The target was an electron affinity of 5.6 eV, within 0.2 eV, among 14 single layers. Calculations used WC in SIESTA, one candidate at a time. For reference, the candidates' band gaps from earlier calculations were as follows.

| candidate | band gap (eV) |
|---|---|
| AlClO | 5.913 |
| PtSnSe4 | 0.816 |
| CdHgBr4 | 2.570 |
| Zr2SnS6 | 0.538 |
| Bi2Se3 | 0.935 |
| CdBi2Te4 | 0.854 |
| GeSnSe4 | 0.250 |
| MgO | 3.410 |
| BiBr3 | 2.971 |
| SnO | 2.965 |
| BiCl3 | 3.322 |
| GeBiSbS4 | 0.766 |
| PbSeO3 | 1.065 |
| GeBiSbSe4 | 0.728 |

Among single layers, a larger band gap had mostly gone with a smaller electron affinity in earlier results. The search used this as a guide, within single layers only. The search began with GeBiSbSe4, which gave 4.8 eV. Too low. A smaller band gap was sought, and GeSnSe4, at 0.250 eV, gave 5.6 eV. This was the crystal sought, and the search for 5.6 eV ended after two runs.